The question is which share of In replaced by Ga gives In2SeS (P-6m2) a formation energy of −0.590 eV/atom, within 0.005 eV/atom. It was answered by calculations with PBE+D3(BJ) in GPAW. Calculations are available only at the following settings: 0, 25, 50, 75 and 100 %.

At 0 %, the starting point, the result is −0.542 eV/atom.

The first run sat at one end of the available settings and its value came out too high. That leaves only the settings on one side, so the next run uses 25 %, which gives −0.543 eV/atom.

Still short of the target, though in the right direction. A run further along, at 75 %, yields −0.593 eV/atom.

This is within the tolerance of the target, so the search stops here after three runs.